**Finding the thickness of a film with (110) faces that gives SiS2 (I-42d) a chosen band gap**

The question is which thickness of a film with (110) faces brings the band gap of SiS2 (I-42d) to 2.439 eV, within 0.002 eV. Calculations with PBEsol+D3(BJ) in GPAW answer it. Before these calculations, each structure was relaxed with PBE. The set of possible settings is limited to 8, 10, 12 and 14 Å.

Run one is at 8 Å. It gives 2.325 eV.

The first setting lay at the edge of the range. The resulting value was too low. The search could only continue in one direction. It continued with 12 Å. The value there is 2.435 eV.

The last step went the right way, but not far enough. The next run goes further, to 14 Å. It gives 2.439 eV.

The search is done. The setting 14 Å gives 2.439 eV, which meets the target.